# The biaxial strain in the (0001) plane that gives Ge2SnSe3 (P-3m1) a chosen mean nearest-neighbour distance

This entry records a search for the biaxial strain in the (0001) plane at which Ge2SnSe3 (P-3m1) attains a mean nearest-neighbour distance of 2.846 Å to within 0.002 Å, using PBEsol in the unnamed code. Calculations for this entry are available only at 0, +1, +2 and +3 %.

The first run, at +3 %, gives 2.857 Å. So far the result is too high. It is known that stretching a crystal usually moves its atoms apart, so +1 % is the natural next step, and it gives 2.834 Å.

By a linear estimate from the last two runs, the target should lie near +2.0 %. Using the closest available setting, +2 %, gives 2.845 Å. The result lies within the allowed deviation from the target, so the search ends after three runs.